### Matching a wanted Fermi velocity for WGe2 (I4/mmm) by adjusting the shear strain between [100] and [001]

Question: at which shear strain between [100] and [001] does the Fermi velocity of WGe2 (I4/mmm) reach 4.83 ×10⁵ m/s, within 0.01 ×10⁵ m/s? We answer it with calculations using PBEsol in VASP 6.6.1. The available settings are 0, +1.5, +3 and +4.5 %. There are no runs at any other setting.

First run, at 0 %: 4.65 ×10⁵ m/s.

We started at one end of the settings and landed too low. So the search continues on the only side left, with +1.5 %, giving 4.67 ×10⁵ m/s.

Right direction, too short a step. So we go on to +3 %, which gives 4.75 ×10⁵ m/s.

A straight line through the last two runs reaches the target at about +4.5 %. The nearest available setting is +4.5 %, which gives 4.83 ×10⁵ m/s.

So +4.5 % is the answer, with 4.83 ×10⁵ m/s. We needed four runs.